## Finding the biaxial strain in the (001) plane that gives Si5Pb3 (Pmm2) a chosen density of states near the Fermi level

Using PBEsol in the unnamed plane-wave code, we look for the biaxial strain in the (001) plane that brings the density of states near the Fermi level of Si5Pb3 (Pmm2) to 0.264 states/eV per atom, within 0.005 states/eV per atom. The runs can only be made at the following settings: -2, -1, 0, +1 and +2 %.

At 0 %, the first run gives a value of 0.279 states/eV per atom. This is too high, and a single run does not show which way to go. So a second run is made at +2 %. It gives 0.248 states/eV per atom. A linear estimate from the last two runs puts the target near +1.0 %. The nearest setting we can use is +1 %. It gives 0.261 states/eV per atom. This is within the tolerance, so the search ends after three runs.